# Screening crystals of three elements by density

Using SevenNet-0 in SevenNet, candidates among 11 crystals of three elements are calculated one by one until one has a density within 0.300 g/cm³ of 2.265 g/cm³. For all candidates, the mean atomic mass is given below:

```
candidate         mean atomic mass (u)
TiTa2C3 (P-3m1)                   74.3
VMnAs2 (P-3m1)                    63.9
TaSbO5 (P2/m)                     54.7
Al5InAs6 (Pmm2)                   58.3
TiBiO3 (R3m)                      61.0
SiGeO4 (I4_1md)                   27.5
TaVC (P3m1)                       81.3
Be8S7O (Imm2)                     19.5
AuSi2Pb2 (Aea2)                  133.5
Co5Ni4Pd (P3m1)                   63.6
Al3FeCo4 (Im-3m)                  46.6
```

Since earlier results for crystals of three elements mostly pair a higher mean atomic mass with a higher density, this trend directs the search.

1. First comes SiGeO4. Its density is 5.149 g/cm³.
2. The result lies above the target, so Be8S7O, whose mean atomic mass is lower at 19.5 u, is tried. It gives 2.361 g/cm³.

The search therefore ends here, after two runs, with the crystal that reaches 2.265 g/cm³.